Among 11 crystals that contain phosphorus, we look for a bulk modulus of 71.65 GPa within 4.00 GPa. Candidates are run one after another with PET-MAD-S 1.6 in UPET.

Earlier calculations give the mean nearest-neighbour distance of each candidate, listed below.

```
candidate          mean nearest-neighbour distance (Å)
Ga2InBi2P (P3m1)                                  2.60
Mg2PI (P3m1)                                      2.65
AlGa5As2P4 (P3m1)                                 2.35
Al5In2As5P2 (R3m)                                 2.45
In5As2P3 (Cm)                                     2.57
In2SbP (P4/mmm)                                   2.91
Hg2PbP2 (P-4m2)                                   2.82
TaNb3As3P (P1)                                    2.58
Ga4InAs3P2 (R3m)                                  2.42
B4SbAsP2 (Cm)                                     2.01
Ga5As2P2N (R3m)                                   2.26
```

Guiding the search is a trend seen earlier in crystals that contain phosphorus, whose members with a larger mean nearest-neighbour distance mostly show a lower bulk modulus.

The first candidate is Hg2PbP2, with a bulk modulus of 64.74 GPa. Since the result falls short, the next pick has a smaller mean nearest-neighbour distance: Mg2PI at 2.65 Å, yielding 46.74 GPa. Against expectation, Mg2PI took the value away from the target. Clearly more than mean nearest-neighbour distance matters here, and the search goes on. Since the result falls short, the next pick has a smaller mean nearest-neighbour distance: Al5In2As5P2 at 2.45 Å, yielding 66.88 GPa. A linear estimate based on the last two results gives a mean nearest-neighbour distance of about 2.40 Å. Of the remaining crystals, Ga4InAs3P2 is closest at 2.42 Å, and its result is 65.50 GPa. With Ga4InAs3P2, the value moved away from the target despite the rule of thumb. Since mean nearest-neighbour distance does not settle it alone, the search continues. Since the result falls short, the next pick has a smaller mean nearest-neighbour distance: AlGa5As2P4 at 2.35 Å, yielding 72.71 GPa. Here the search ends, since this is the crystal that was looked for.